At which share of Se replaced by S does the band gap of BiSbTeSe2 (single layer) come to 1.071 eV, within 0.010 eV? The question was answered with PBE calculations carried out in VASP 6.6.1. The geometries were taken from an earlier relaxation with PBEsol. Runs are available at 0, 12.5, 50, 75 and 100 % and at no other settings, which means the setting in question can only be one of these.

Starting at 100 %, the calculation gives 1.194 eV. With the first run placed at an extreme setting and its result too high, the remaining choices all lay on one side of it. The search therefore continued with 75 %, and the result there was 1.092 eV. The change went the right way but fell short, and a run further along, at 12.5 %, yields 0.944 eV. The target now lies between the results at 12.5 % and 75 %, so the next run is made at 50 %, between the two, and gives 1.033 eV. Although 1.071 eV falls between the results of the adjacent settings 50 % and 75 %, neither lies within the tolerance, so the search ends without a match. The best available setting is 75 %, giving 1.092 eV, and interpolating linearly between the two results gives about 66 %.

The following table gathers these runs, ordered as they were performed.

```json
[
  {"share replaced (%)": 100, "band gap (eV)": 1.194},
  {"share replaced (%)": 75, "band gap (eV)": 1.092},
  {"share replaced (%)": 12.5, "band gap (eV)": 0.944},
  {"share replaced (%)": 50, "band gap (eV)": 1.033}
]
```